Among 9 films with (110) faces, we look for an ionisation energy of 5.59 eV within 0.04 eV. Candidates are run one after another with PBEsol in ABINIT.

Earlier calculations give the mean nearest-neighbour distance of each candidate, listed below.

```
candidate,crystal structure,film,mean nearest-neighbour distance (Å)
Zn5Se3S2(110),–,"10 Å, S at the surface",2.3428
GaP(110),zinc blende,3.8 Å,2.2854
Mg3Te2S(110),–,"12 Å, S at the surface",2.6757
AlP(110),zinc blende,5.8 Å,2.3419
MgTe(110),–,"12 Å, Te at the surface",2.8283
Mg3Te2Se(110),–,"12 Å, Se at the surface",2.7324
Zn2SeO(110),–,"8 Å, O at the surface",2.0862
Zn5Se3O2(110),–,"10 Å, O at the surface",2.1732
Zn2TeSe(110),–,"8 Å, Te at the surface",2.4325
```

Among films with (110) faces, a larger mean nearest-neighbour distance has mostly gone with a lower ionisation energy in earlier results, and the search uses this as a guide.

A first run on Mg3Te2Se(110) yields 4.63 eV. Too low. Moving to a smaller mean nearest-neighbour distance, we try GaP(110) (2.2854 Å) and get 5.59 eV. That matches the target of 5.59 eV, and the search among crystals stops here.